## Which of the crystals that contain gallium meets a target band gap?

This study searches 11 crystals that contain gallium for a band gap of 1.29 eV within 0.07 eV. Each candidate is evaluated in turn with r2SCAN+D3(BJ) as implemented in GPAW.

Earlier calculations provide the volume per atom for every candidate, as summarised in the following table.

| candidate | structure | volume per atom (Å³) |
|---|---|---|
| AlGaBP3 | P3m1 | 17.4 |
| Al2GaP3 | I-4m2 | 20.3 |
| Ga2TeSe | Pm | 27.4 |
| GaInBiAs | Pmm2 | 29.6 |
| Al5Ga3Te3Se3S2 | Pm | 26.2 |
| GaInAs2 | R3m | 25.3 |
| AlGa3P4 | P3m1 | 20.3 |
| NbGaSe2S2 | Pm | 22.5 |
| GaCuI4 | P2/m | 31.2 |
| GaSe | P-6m2 | 24.6 |
| Li4Al3GaC4 | P-43m | 9.8 |

Earlier results for crystals that contain gallium indicate that those with a larger volume per atom mostly have a smaller band gap, and this trend guides the choice of candidates.

The initial calculation, for GaInAs2, returns a band gap of 0.20 eV.

Since the result lies below the target, the next candidate should have a smaller volume per atom. The choice is AlGaBP3 (17.4 Å³), giving 1.26 eV.

This crystal therefore meets the criterion of 1.29 eV, and the search concludes after two runs.